Finding the biaxial strain in the (010) plane that gives Si2GeSn3N8 (Pm) its wanted minimum direct gap

For Si2GeSn3N8 (Pm), we search for the biaxial strain in the (010) plane that yields a minimum direct gap of 0.94 eV within 0.02 eV, running PBEsol calculations in VASP. Runs are available at -1.5, -0.75, 0, +0.75 and +1.5 % and at no other settings.

We begin at 0 % and obtain 1.16 eV. We need a second point to find the direction, as the result is too high. At +0.75 %, the calculation yields 1.06 eV.

The two most recent runs define a straight line that meets the target at about +1.65 %. The run at +1.5 %, the nearest available setting, gives 0.95 eV. This meets the target of 0.94 eV within the tolerance, so no further runs are needed.